**The density of CoRuSi4 (R-3m) as a function of pressure**

The aim is to find, by calculation with PBEsol in VASP, the pressure for which the density of CoRuSi4 (R-3m) equals 5.57 g/cm³ within 0.01 g/cm³. Calculations are available at 0, 2, 4 and 8 GPa and at no other settings.

Starting at 0 GPa gives a value of 5.54 g/cm³. The value so far is too low. Since pressure raises the density, the next setting is 4 GPa, which gives 5.65 g/cm³. Fitting a straight line to the last two runs gives an estimate of about 1.1 GPa for the target. With 2 GPa as the nearest available setting, the result is 5.59 g/cm³. Both 0 GPa and 2 GPa, adjacent in the list of settings, give results on opposite sides of the target of 5.57 g/cm³, and neither is close enough. The nearer is 2 GPa, with 5.59 g/cm³. Interpolating linearly between them gives about 1.2 GPa.